Target: lattice parameter c of NaCoF4 (Cmmm) equal to 3.115 Å within 0.001 Å, varying share of F replaced by O. Method PBEsol, code Quantum ESPRESSO. There are no runs outside 0, 6.25, 12.5 and 25 %, so intermediate settings cannot be checked.

First run, at 12.5 %: 3.111 Å. Below the target, and one run cannot tell which way to move. At 6.25 %: 3.115 Å. This meets the target within the tolerance. Total: two runs.